This record addresses the following question: at which biaxial strain in the (0001) plane does the density of MoTeSe (P-6m2) reach 7.20 g/cm³, within 0.02 g/cm³? The answer is determined by calculations with rev-vdW-DF2 in VASP. Results exist for the settings 0, +1.2, +2.4 and +3.6 % only. Intermediate settings were not computed.

Starting at 0 %, the value obtained is 7.34 g/cm³.

As stretching a crystal usually lowers its density, and the value obtained so far was too high, the search continued with +2.4 %. The result was 7.09 g/cm³.

A linear estimate from the last two results places the target near +1.3 %. The closest setting, +1.2 %, gives 7.21 g/cm³.

This is within the tolerance, and the search ends here.